Among 9 crystals of space group C2, we looked for a crystal with a maximum zone-centre phonon frequency without LO shift of 690 cm⁻¹, within 20 cm⁻¹. Each candidate was calculated separately with PET-OMat-S in UPET. Before the search began, we collected the mean nearest-neighbour distance of each candidate from earlier calculations, as shown in the table.

| candidate | mean nearest-neighbour distance (Å) |
|---|---|
| Zr4Si7Ge | 2.664 |
| TaNb3P4 | 2.543 |
| Sn9Pb | 3.084 |
| NaVP2S7 | 2.167 |
| Fe3RuN | 1.917 |
| YSc2Al3N6 | 2.089 |
| MgAl2Se2S2 | 2.347 |
| HfAg2WO6 | 1.992 |
| Au9HgSn2 | 2.908 |

We used a trend seen in earlier results for crystals of space group C2: a larger mean nearest-neighbour distance mostly went with a lower maximum zone-centre phonon frequency without LO shift.

HfAg2WO6 was taken first, and its maximum zone-centre phonon frequency without LO shift came out at 758 cm⁻¹.

Since the value was too high, the next candidate had a larger mean nearest-neighbour distance. This was YSc2Al3N6, with a mean nearest-neighbour distance of 2.089 Å, and it gave 687 cm⁻¹.

That result matched 690 cm⁻¹ within the tolerance, so the search stopped after two runs.